We determine at what biaxial strain in the (001) plane the mean nearest-neighbour distance of In6TeSe4S (Cm) comes to 2.6794 Å within a tolerance of 0.0010 Å. The calculations are carried out with PBE+D3(BJ) in VASP. Runs are available at -3.6, -2.4, -1.2 and 0 % and at no other setting.

A first calculation at -3.6 % gives a value of 2.6661 Å. As the current result is too low and stretching a crystal usually moves its atoms apart, the search continues on the side this indicates, with -1.2 %. That run gives 2.6801 Å. The result therefore agrees with the target of 2.6794 Å within the tolerance, and no further runs are needed. Interpolation between the results places the exact value of 2.6794 Å at about -1.32 %.